The question was at which biaxial strain in the (001) plane the volume per atom of CuBC4N4 (P-43m) reaches 15.39 Å³, to within 0.01 Å³. I've tried to answer it with PBEsol calculations in VASP 6.6.1. The calculations can only be run at -2.4, -1.6, -0.8 and 0 %.

At 0 %, the starting point, the result was 15.52 Å³. Because stretching a crystal usually gives it more volume, a value that is too high tells you which side of the range to search. I therefore went to -1.6 % and got 15.44 Å³.

Going by a straight line through the two most recent runs, the target should lie near -2.60 %. I used the nearest available setting, -2.4 %, which gave 15.39 Å³. That falls within the tolerance, so no further runs were needed.